Sb4Te3Se3 (C2/m): adjusting share of Sb replaced by Bi to reach a set formation energy

This search aimed to find the share of Sb replaced by Bi that brings the formation energy of Sb4Te3Se3 (C2/m) to -0.254 eV/atom, within 0.008 eV/atom. All runs used r2SCAN+D3(BJ) in VASP 6.6.1. Calculations could be set up at 0, 25, 50, 75 and 100 % and at no other settings.

A first run was made at 100 % and gave -0.342 eV/atom.
After the first run at the end of the range gave too low a value, the only settings left were on one side of it. We ran 75 % next. The result was -0.307 eV/atom.
The direction was right, but the step fell short. We went further, to 50 %, and got -0.272 eV/atom.
Still short of the target, though moving the right way. We went on to 25 %, which gave -0.233 eV/atom.
No setting met the target. 25 % and 50 % are neighbours among the available settings and their results bracket -0.254 eV/atom, but neither was within the tolerance. The closest was 50 %, with -0.272 eV/atom. A straight line between the two results reaches the target at about 38 %.